The aim is to find the share of P replaced by As that brings the density of VP (NiAs type) to 5.935 g/cm³, within 0.080 g/cm³. This is done by a sequence of calculations with optB88-vdW in CP2K. The settings open to calculation are restricted to 0, 33.3, 50, 83.3 and 100 %.

A value of 5.002 g/cm³ results from the first run, at 0 %.

A value that is too low was obtained in the first run, which used the end point of the range of settings. The remaining settings all lie on one side of it, and 50 % is taken next. It gives 5.896 g/cm³. The deviation from the target of 5.935 g/cm³ is within the tolerance, so the search stops here, after two runs in all.